At which share of Te replaced by Se does the volume per atom of ZnTe (zinc blende) come to 28.4 Å³, within 0.3 Å³? This is determined here with Stillinger-Weber calculations carried out in LAMMPS. Runs can be carried out only at 0, 25, 50, 75 and 100 %, so the answer has to be found among these settings.

The first calculation, at 25 %, gives 26.9 Å³. This is too low, and a single run does not show which way the setting should move, so a second run is made at 75 %. It gives 24.3 Å³. The last step went in the wrong direction, so the next run is made on the other side, at 0 %. It gives 28.4 Å³. This is within the tolerance, and the search ends here after three runs.